A target net spin moment per atom among films with (100) faces

This section searches 9 films with (100) faces for a net spin moment per atom of 1.727 μB, with a tolerance of 0.090 μB. Each candidate is calculated in turn with RPBE using SIESTA. All calculations start from structures relaxed beforehand with PBEsol.

The following table reports the density of states near the Fermi level of each candidate from earlier calculations.

| candidate | crystal structure | film | DOS within 0.2 eV of the Fermi level (states/eV per atom) |
|---|---|---|---|
| CoNiRu(100) | P2_1/m | 8.7 Å | 1.544 |
| VO2(100) | P4_2/mnm | 11.3 Å | 0.424 |
| Sr2NbRuO6(100) | I4/m | 11.1 Å | 0.303 |
| Mn2Sb(100) | P4/nmm | 9.7 Å | 1.021 |
| Mn2Fe2Co(100) | C2/m | 5.7 Å | 1.231 |
| TiNbO4(100) | I-4m2 | 5.9 Å | 0.357 |
| NbVO4(100) | I-4m2 | 3.9 Å | 0.407 |
| Ni4Pt(100) | C2/m | 10.8 Å | 1.604 |
| Mn2FeSn(100) | Ama2 | 4.2 Å | 0.932 |

For films with (100) faces, earlier results indicate that the density of states near the Fermi level and the net spin moment per atom mostly rise together: a higher density of states near the Fermi level tends to accompany a larger net spin moment per atom. The choice of candidates follows this.

Starting with Mn2Fe2Co(100), the net spin moment per atom is found to be 2.692 μB.

Because the result is too high, Mn2Sb(100) is calculated next. Its density of states near the Fermi level of 1.021 states/eV per atom is lower, and it yields 1.677 μB.

With this result the search for a crystal matching 1.727 μB is complete.